# Strain normal to the plane of Ga2In2Se3S (P3m1) as a function of biaxial strain in the (0001) plane

This search determines the biaxial strain in the (0001) plane that gives Ga2In2Se3S (P3m1) a strain normal to the plane of 0.640 % within 0.100 %. Each run is a PBE+D3(BJ) calculation in GPAW. The available settings are limited to -2.4, -1.2, +1.2 and +2.4 %.

A first run at +1.2 % yields -0.765 %. The next run uses -2.4 % and gives 1.385 %. It was chosen because the value so far is too low and a crystal that is stretched in a plane usually gets thinner across it.

From a straight line through the two latest points, the target lies at about -1.2 %. At -1.2 %, the nearest setting, the result is 0.707 %. This run is within the tolerance. No further settings are tried.

All runs are summarised below in order of execution.

```
strain (%)  normal strain (%)
1.2                    -0.765
-2.4                    1.385
-1.2                    0.707
```